We're looking among 12 crystals of three elements for one with a maximum zone-centre phonon frequency without LO shift of 659 cm⁻¹, to within 20 cm⁻¹. We work through them one by one, using PET-OMat-S in UPET.

Earlier calculations give us the volume per atom for each candidate, listed here:

| candidate | structure | volume per atom (Å³) |
|---|---|---|
| Nb5WMo4 | P4/mmm | 17.0 |
| In2SnSe4 | I-4m2 | 27.5 |
| ScHfIr4 | F-43m | 16.9 |
| Ti3W3C5 | Cm | 11.1 |
| TaRu3Si2 | P4/mmm | 13.7 |
| ScInO3 | P6_3/mmc | 13.2 |
| Ti3Al2Cu | P2/m | 15.5 |
| KPd2As2 | P4/mmm | 20.6 |
| In4Cu5Sn | Cm | 18.5 |
| Hf2CrN3 | I4/mmm | 11.0 |
| Si4Ge7Sn3 | R3m | 25.2 |
| ZnNi2Ge | Heusler | 12.3 |

So to pick the next candidate, we lean on what earlier results show for crystals of three elements: those with a larger volume per atom mostly have a lower maximum zone-centre phonon frequency without LO shift.

We begin with ScHfIr4 and get a maximum zone-centre phonon frequency without LO shift of 255 cm⁻¹.

Too low. Next is Hf2CrN3, whose volume per atom is smaller at 11.0 Å³, and it gives 670 cm⁻¹.

So this is the crystal we were looking for.